### Which of the crystals of space group Fm-3m has the wanted elastic constant C44

This search looks among 12 crystals of space group Fm-3m for one with an elastic constant C44 of 101 GPa, within 3 GPa. Candidates are calculated one by one with PBEsol in the unnamed plane-wave code.

Earlier calculations report the volume per atom for all candidates. The values are collected in the following table.

```
candidate,volume per atom (Å³)
ThGa12,21.810
KBaTi2O6,12.271
NiCu7,11.161
Ba2FeBiO6,13.999
BaTi2PbO6,12.279
Ba2InOsO6,13.763
Li6CdBr8,21.651
Pt7Sb,15.658
Ba2TiTaO6,13.043
Ca6PbBiN2,22.834
BaMnF6,20.715
AlPt7,14.829
```

We choose candidates using a trend in earlier results for crystals of space group Fm-3m. In these, the elastic constant C44 is mostly lower when the volume per atom is larger.

For BaMnF6, the first candidate, the calculated elastic constant C44 is 5 GPa. This is under the target. Next is NiCu7, with a smaller volume per atom of 11.161 Å³. The result is 100 GPa. The value fits the target within the tolerance. The search ends after two runs.